Our target is a volume per atom of 16.215 Å³ for Zr7P4O8 (P-1), within 0.005 Å³. We vary the strain along [010] under uniaxial stress and calculate each setting with r2SCAN in VASP. Here the calculation accepts only a few settings, namely 0, +0.5, +1 and +1.5 %.

We start with 0 % and obtain 16.153 Å³.

The last value is too low, and stretching a crystal usually gives it more volume. So we step to +1 %, where the calculation returns 16.215 Å³.

This result meets the target within the tolerance, and the search ends.